Target: a transverse speed of sound of 1.26 km/s, within 0.04 km/s. Candidates: 10 crystals that contain bismuth. Method: PBEsol in the unnamed plane-wave code, one candidate per run.

The table lists the known mean atomic mass of each candidate.

```json
[
  {"candidate": "TiBiO3 (cubic perovskite)", "mean atomic mass (u)": 61},
  {"candidate": "AlIn3BiAs3 (Amm2)", "mean atomic mass (u)": 101},
  {"candidate": "AuBi (NiAs type)", "mean atomic mass (u)": 203},
  {"candidate": "SrBi2O6 (P-31m)", "mean atomic mass (u)": 67},
  {"candidate": "Al2In2BiAs3 (Pm)", "mean atomic mass (u)": 90},
  {"candidate": "GdBi (rock salt)", "mean atomic mass (u)": 183},
  {"candidate": "Ba2TaBiO6 (C2/m)", "mean atomic mass (u)": 76},
  {"candidate": "In2Ag3BiO6 (C2/m)", "mean atomic mass (u)": 72},
  {"candidate": "Nb3Bi (Pm-3n)", "mean atomic mass (u)": 122},
  {"candidate": "MgGeBi2 (I-42d)", "mean atomic mass (u)": 129}
]
```

Within crystals that contain bismuth, earlier results indicate that the transverse speed of sound is mostly lower where the mean atomic mass is higher. This guides which candidate comes next.

The first run, on GdBi, yields 1.78 km/s. Too high, so the search moves to a higher mean atomic mass and takes AuBi (203 u), which yields 1.25 km/s. The search ends here. This crystal meets the target of 1.26 km/s.